At which biaxial strain in the (001) plane does the in-plane stress of HfTiW2Si4 (Pm) reach 1.0 GPa, within 0.1 GPa? Calculations with SevenNet-0 in SevenNet answer this. Runs are possible only at the following settings: -1, -0.5, +0.5 and +1 %.

First run at +0.5 %: 0.5 GPa.

So far the result is too low, and because more stretching needs more tensile stress, the search moves to +1 %: 1.0 GPa.

This is within the tolerance. The search is complete after two runs.